Which of 14 films that contain silicon has a work function of 4.031 eV, within 0.070 eV? To find out, we calculate the work function of one candidate after another with PBEsol in VASP.

The table below gives the mean nearest-neighbour distance of the candidates, as obtained in earlier calculations.

```
candidate,crystal structure,film,mean nearest-neighbour distance (Å)
CaSi(100),Cmcm,6.7 Å,2.713
Ti2WSi3Ge3(100),–,"8 Å, Ge at the surface",2.565
HfTi2Si3(100),–,"11 Å, Hf at the surface",2.648
NiSi2AsP2(010),–,"11 Å, As at the surface",2.272
CoNiSi4(11-20),R-3m,5.7 Å,2.291
OsSi(001),P2_13,9.5 Å,2.370
CaSi2(11-20),CdI2 type,5.8 Å,2.643
NiSi2(110),fluorite,3.8 Å,2.291
Si2C3(001),C2/m,16.9 Å,1.686
IrSi(001),Pnma,6.3 Å,2.371
HfTa2Si4Sn2(001),–,"13 Å, Sn at the surface",2.605
LaTiSi2(100),Pmn2_1,3.7 Å,2.549
MgAl2Si2(11-20),–,"8 Å, Al at the surface",2.540
Ta3Si5Ge(001),C2,13.2 Å,2.575
```

In earlier results for films that contain silicon, crystals with a larger mean nearest-neighbour distance were mostly found to have a smaller work function. This is taken into account when selecting the next candidate.

The first candidate is Si2C3(001), and its work function comes out as 5.376 eV.

To bring the value down, we go to a larger mean nearest-neighbour distance. The candidate CoNiSi4(11-20), at 2.291 Å, gives 4.933 eV.

Since the value is too high, the next candidate is CaSi2(11-20), with a larger mean nearest-neighbour distance of 2.643 Å. Its result is 4.079 eV.

This crystal is the one sought, and the search ends with three runs in total.